Share of Mo replaced by Ta as a means of setting the mean nearest-neighbour distance of Nb2WMo2 (Fmm2)

For Nb2WMo2 (Fmm2), the question is which share of Mo replaced by Ta brings the mean nearest-neighbour distance to 2.795 Å, within 0.003 Å. This is answered by calculations with r2SCAN in VASP. Runs are limited to 0, 25, 50, 75 and 100 %, and no intermediate settings are available.

Starting at 0 %, we obtain 2.736 Å. At the extreme setting used first, the value was too low. Settings on one side are therefore the only ones left, and 25 % was tried next. It gave 2.745 Å.

The direction was correct, but the step was not large enough, so a run at 50 % follows. It yields 2.762 Å. A straight line through the last two runs reaches the target at about 99 %. The nearest available setting is 100 %, which gives 2.793 Å. This lies within the tolerance, and the search is complete after four runs in total.

A summary of these runs, in the order in which they were performed, is given in the following table.

| share replaced (%) | mean nearest-neighbour distance (Å) |
|---|---|
| 0 | 2.736 |
| 25 | 2.745 |
| 50 | 2.762 |
| 100 | 2.793 |